The question addressed here is at which pressure the density of ScZnAlC2 (P-4m2) comes to 3.95 g/cm³, allowing a deviation of 0.02 g/cm³. Calculations with MACE-MPA-0, run in MACE, are used to answer it. Because runs are possible only at 0, 4, 8 and 12 GPa, any setting outside this list lies beyond what the data set can address.

The initial run is made at 4 GPa and gives 4.08 g/cm³. The result up to here was too high. Given that pressure raises the density, the appropriate next setting was 0 GPa, and it gave 3.95 g/cm³. As this lies within the tolerance of the target, the search ended at this point.